Finding the volume per atom that gives NaI (CsCl type) a target band gap

The question here is at which volume per atom the band gap of NaI (CsCl type) reaches 2.23 eV, within 0.01 eV. We answer it with PBE calculations in VASP. Only the following settings are available for runs: 31.511, 32.516, 32.983, 33.516, 33.899, 34.526 and 35.533 Å³.

The first run, at 33.516 Å³, gives 2.28 eV. This is too high. To find out which way the value moves, we make a second run at 34.526 Å³ and get 2.23 eV. The result falls within the tolerance, which completes the search.